**Finding the strain along [0001] under uniaxial stress that gives SiGe3 (P-6m2) the uniaxial stress we want**

Here we're looking for the strain along [0001] under uniaxial stress that gives SiGe3 (P-6m2) a uniaxial stress of 3.40 GPa, within 0.30 GPa. The calculations are done with LDA in VASP 6.6.1. We can only run it at -2, -1, +1 and +2 %, so those are the settings to pick from.

First try: -1 %, which gives -1.71 GPa. The value so far is too low, and we know that more stretching needs more tensile stress. That points us to +1 %, which gives 1.64 GPa. A straight line through the last two runs hits the target at about +2.1 %. The nearest setting we can use is +2 %, which gives 3.24 GPa. That lands inside the tolerance around the target of 3.40 GPa, so we stop.